# Band gap among crystals that contain beryllium

For 9 crystals that contain beryllium, the band gap is not yet known. The crystal that reaches 1.63 eV, within 0.10 eV, is located by calculating the candidates successively with GLLB-SC in GPAW. Structural relaxation preceded these calculations and was carried out with PBEsol. Each candidate is listed below with its mean atomic mass, a quantity already known:

```
candidate      structure  mean atomic mass (u)
Be5CdSe6            P3m1                 52.61
BeCd2HgS4           Pmm2                 70.33
Be4Se3S            P-43m                 38.13
BeCd2HgSe4          Pmm2                 93.79
Be4Te3Se           P-43m                 62.23
BeS             wurtzite                 20.54
BeCd2HgTe4          Pmm2                118.10
Zn2BeHgTe4          Pmm2                106.35
Be2C        antifluorite                 10.01
```

The choice follows a trend seen in earlier results for crystals that contain beryllium, in which a higher mean atomic mass mostly goes with a smaller band gap.

Starting with BeS, one obtains a band gap of 5.60 eV. Being too high, this result points to a crystal with a higher mean atomic mass. The choice falls on BeCd2HgTe4 (118.10 u), which yields 1.29 eV. A straight line through the preceding two results points to a mean atomic mass of about 110.40 u. The candidate nearest this value is Zn2BeHgTe4 (106.35 u), for which 1.64 eV is obtained. This crystal is the one sought, and the search concludes after three runs.